The question here is which of 12 bismuth-doped crystals has a maximum gap near the Fermi level of 2.247 eV, to within 0.080 eV. I calculated the maximum gap near the Fermi level of the candidates one after another with r2SCAN+D3(BJ), using the unnamed code. From earlier calculations, I compiled the distance to the site's neighbours of all candidates, as listed below.

| candidate | crystal structure | defect | mean distance to neighbours (Å) |
|---|---|---|---|
| Sb2S3 | C2/m | Bi-doped, cell of 30 atoms | 2.99 |
| Ga4Te3Se | P-3m1 | Bi-doped, cell of 48 atoms | 2.67 |
| SiS2 | P2_1/c | Bi-doped, cell of 36 atoms | 2.59 |
| MoSeS | P6_3mc | Bi-doped, cell of 24 atoms | 2.68 |
| MgSe | rock salt | Bi-doped, cell of 54 atoms | 2.86 |
| Si3SnC4 | P-43m | Bi-doped, cell of 64 atoms | 2.15 |
| Ga2In2TeSe3 | R3m | Bi-doped, cell of 32 atoms | 2.67 |
| Mg2Cd3Te3Se2 | Cm | Bi-doped, cell of 30 atoms | 2.83 |
| GeO2 | P3_121 | Bi-doped, cell of 27 atoms | 2.10 |
| Sr2HfTiO6 | I4/m | Bi-doped, cell of 40 atoms | 2.16 |
| Cd2SiGeO6 | R3 | Bi-doped, cell of 40 atoms | 2.19 |
| Sb2Te2Se | R-3m | Bi-doped, cell of 35 atoms | 3.04 |

For bismuth-doped crystals, previous results indicate that the maximum gap near the Fermi level is mostly smaller when the distance to the site's neighbours is larger. This guided my selection.

My first calculation was for Bi-doped MoSeS, giving 0.209 eV. That is too low. Moving to a smaller distance to the site's neighbours, I calculated Bi-doped Si3SnC4, whose distance to the site's neighbours is 2.15 Å, and found 2.083 eV. Drawing a straight line through the two most recent points, I expect the target at a distance to the site's neighbours of roughly 2.10 Å. I therefore calculated Bi-doped GeO2, whose distance to the site's neighbours of 2.10 Å is the closest left, and obtained 2.217 eV. The crystal thus meets the criterion, and the search was complete after three runs.